For AlIn3N4 (Cm), the biaxial strain in the (010) plane is varied until the band gap lies within 0.006 eV of 0.559 eV. The band gap at each setting is calculated with PBEsol in GPAW 26.7.0. Lattice parameters and atomic positions were fixed at the values from an r2SCAN relaxation. Runs are available only at -2.25, -1.5, -0.75 and 0 %.

At 0 %, the starting point, the result is 0.372 eV. With the first run at an end of the range and its result too low, the remaining candidates lie on one side. -1.5 % is run next and gives 0.541 eV. The last step went the right way but not far enough, so the next run is at -2.25 %. It gives 0.571 eV. The search ends without a match. Results for -2.25 % and -1.5 %, adjacent settings, lie on either side of 0.559 eV, both outside the tolerance. The nearest is -2.25 % at 0.571 eV. Interpolating linearly gives about -1.95 %.